**Crystals that contain zirconium: selection by maximum zone-centre phonon frequency without LO shift**

Calculations with MACE-MPA-0 in MACE are made for one candidate at a time to find which of 11 crystals that contain zirconium has a maximum zone-centre phonon frequency without LO shift of 448 cm⁻¹ to within 20 cm⁻¹. Earlier calculations give the following values of volume per atom for the candidates.

| candidate | structure | volume per atom (Å³) |
|---|---|---|
| Zr2HfTiSe8 | C222 | 26.7 |
| ZrHfCd2O6 | P4/mmm | 14.0 |
| Zr2HfSe6 | I4/mmm | 23.7 |
| ZrNbPb2O6 | I4mm | 14.8 |
| SrZrSnPbO6 | P4/mmm | 14.4 |
| Zr2TiN | P6_3/mmc | 17.0 |
| ZrTaSi2 | Pm | 16.4 |
| ZrCoSi2Ge2 | C2 | 15.6 |
| ZrHfCoP | P2_1/m | 16.3 |
| ZrHfGe2O6 | P4/mmm | 14.1 |
| ZrHfGe2O8 | I-4 | 10.7 |

For crystals that contain zirconium, earlier results link a larger volume per atom to a mostly lower maximum zone-centre phonon frequency without LO shift. The next candidate is chosen on that basis. Run 1: Zr2HfSe6, 174 cm⁻¹. Since the result is below target, Zr2TiN is chosen for its smaller volume per atom of 17.0 Å³. It gives 441 cm⁻¹. The search ends here with this crystal. Total: two runs.